### Biaxial strain in the (001) plane needed for a chosen maximum zone-centre phonon frequency without LO shift in Ca3SiSe (Imma)

Question: at which biaxial strain in the (001) plane does the maximum zone-centre phonon frequency without LO shift of Ca3SiSe (Imma) reach 246.33 cm⁻¹, within 1.00 cm⁻¹? We answer this with MACE-MPA-0+D3(BJ) calculations in MACE. Only the settings -3, -2, -1 and 0 % are available for runs.

At 0 %, the first calculation gives 239.99 cm⁻¹.

Run one sat at the edge of the available settings. The value it gave was too low. So the search can only move one way from here. Next up is -2 %, which gives 253.54 cm⁻¹.

A straight line through the last two points hits the target near -0.9 %. Running at -1 %, the closest setting, gives 246.48 cm⁻¹.

This matches 246.33 cm⁻¹ within the tolerance. No further runs are needed.